Target: a maximum zone-centre phonon frequency without LO shift of 414.3 cm⁻¹, within 30.0 cm⁻¹. The candidates are 10 crystals of space group P6_3/m. Their maximum zone-centre phonon frequency without LO shift is calculated one by one with r2SCAN in the unnamed code.

Earlier calculations give the volume per atom of each candidate. The table lists them.

| candidate | volume per atom (Å³) |
|---|---|
| AcBr3 | 34.3 |
| Sn3N4 | 16.6 |
| Ge3P4 | 23.6 |
| AcCl3 | 29.4 |
| Si3P4 | 21.5 |
| Ge3Sb4 | 33.9 |
| AcI3 | 43.2 |
| Ge3As4 | 27.0 |
| Ba4Ta2O9 | 17.7 |
| Si3As4 | 24.8 |

Earlier results for crystals of space group P6_3/m show a trend. Those with a larger volume per atom mostly have a lower maximum zone-centre phonon frequency without LO shift. This guides the choice. The rule applies only to crystals of space group P6_3/m.

A first calculation for AcI3 gives 109.9 cm⁻¹. That is too low. The next candidate has a smaller volume per atom. It is Ge3Sb4, with a volume per atom of 33.9 Å³. It gives 221.8 cm⁻¹. Linear estimate: the target lies at a volume per atom of about 17.9 Å³. Among those left, Ba4Ta2O9 is closest, with 17.7 Å³. It gives 803.5 cm⁻¹. Drawn straight through the last two results, the line meets the target near 28.5 Å³ in volume per atom. AcCl3 comes nearest of the rest, at 29.4 Å³. The value is 240.8 cm⁻¹. A linear estimate from the last two results points to a volume per atom near 25.8 Å³. The closest candidate left is Si3As4, with 24.8 Å³. Its result is 420.1 cm⁻¹. That is the crystal looked for. No further candidates are needed.